Which of the sheets that contain tellurium has the wanted interlayer binding energy

Using the unnamed code with rVV10, the interlayer binding energy is calculated for one of 8 sheets that contain tellurium after another, until one comes within 0.007 J/m² of 0.394 J/m².

Earlier calculations already give the layer spacing for every candidate, as listed here.

\begin{tabular}{lrr}
\hline
candidate & form & layer spacing (Å) \\
\hline
SnSb2Te4 & parallel, Te over Te & 15.123 \\
SnBiSbTe4 & turned 180°, Te over Te & 15.178 \\
GaGeSbTe4 & parallel, Te over Te & 14.759 \\
As2Te2S & turned 180°, Te over S & 9.790 \\
WTeSe & turned 180°, Se over a hollow & 6.963 \\
GeBi2Te3Se & turned 180°, Se over a deeper Te & 14.239 \\
BiSbTeSe2 & turned 180°, Se over Se & 10.889 \\
GePbTeSe2 & turned 180°, Se over Te & 10.222 \\
\hline
\end{tabular}

Earlier results for sheets that contain tellurium show that those with a larger layer spacing mostly have a lower interlayer binding energy, which helps guide the choice.

The search starts with SnBiSbTe4, which gives 0.236 J/m². The value falls short, so the search turns to As2Te2S, whose layer spacing is smaller at 9.790 Å. Its result is 0.416 J/m². A linear estimate from the last two results points to a layer spacing of about 10.449 Å. GePbTeSe2, at 10.222 Å, is the nearest of those left, and its result is 0.472 J/m². Against the rule of thumb, GePbTeSe2 ends up further from the target. Clearly the layer spacing is not the only thing that matters here, so the search continues. To bring the value down, a crystal with a larger layer spacing is needed. GeBi2Te3Se, with a layer spacing of 14.239 Å, gives 0.391 J/m². GeBi2Te3Se comes in at 0.391 J/m², which meets the target.